Screening crystals of space group P4/mmm for a target formation energy

The question was which of 15 crystals of space group P4/mmm had a formation energy of -1.03 eV/atom, within 0.10 eV/atom. The formation energy was calculated with MACE-MPA-0 in MACE, one candidate at a time. The table below lists the mean nearest-neighbour distance of the candidates, taken from earlier calculations.

```
candidate	mean nearest-neighbour distance (Å)
Sn2TeS	3.0758
La2NiSiS6	2.4455
CsMg4As2P	2.8051
ZrHf2TiC2N2	2.1991
Mn2CoNi	2.5113
ZrHfSiB	2.5622
Ta3W	2.8295
AlInIr6	2.7237
NiPt	2.6384
NiAgPt2	2.7505
La2AlRuO6	2.0696
AlGaCo2	2.4809
Sc2BiIO4	2.2150
TiTaRu2	2.6805
RbYHf2O6	2.2079
```

The selection was guided by earlier results for crystals of space group P4/mmm, in which the formation energy was mostly higher where the mean nearest-neighbour distance was larger.

The first candidate was AlGaCo2, whose formation energy came out at -0.45 eV/atom. Since the result was too high, the search moved to La2NiSiS6, a crystal with a smaller mean nearest-neighbour distance of 2.4455 Å. Its value was -1.10 eV/atom. The crystal examined last was accordingly the one being looked for.